## Target mean nearest-neighbour distance of SiGe6C (P3m1): search over thickness of a film with (11-20) faces

The mean nearest-neighbour distance of SiGe6C (P3m1) is to reach 2.2638 Å, within 0.0030 Å, by choice of the thickness of a film with (11-20) faces. Runs use PBE in the unnamed code. Runs are possible only at the following settings: 3.9, 5.8, 7.7 and 9.6 Å.

A first run at 5.8 Å yields 2.2517 Å. Too low, with no direction known from one run. A second run at 9.6 Å yields 2.2645 Å. That is close enough to the target, so the search stops here.